We want to find the biaxial strain in the (001) plane that brings the minimum direct gap of ZnCd2WN4 (Pc) to 3.570 eV, with a tolerance of 0.020 eV, using PBE0@PBE calculations in GPAW 26.7.0. The calculations were done on structures relaxed beforehand with a separate method, r2SCAN. Only the settings -1.5, -0.75, 0, +0.75 and +1.5 % are open to calculation, so the search proceeds over this list alone.

The first run, at 0 %, gives 3.401 eV. Because the value is too low and one point fixes no direction, we take a second point at -1.5 %, where we find 3.561 eV. The result is within the tolerance of the target, so we stop here, having made two runs.